At which share of Ni replaced by Pt does the lattice parameter c of MnFeNi6 (P4/mmm) come to 7.13 Å, give or take 0.04 Å? We answer this with PBE runs in VASP. The available settings are limited to 0, 33.3, 41.7, 75 and 100 %, and the answer must be sought among these.

We started at 41.7 % and got 7.48 Å. Above target. A second run at 33.3 % should show the direction. It gives 7.39 Å. From a straight line through the two latest results, the target should be near 9.0 %. At 0 %, the closest option, the result is 7.11 Å. That is within the tolerance, so the search stops here after three runs.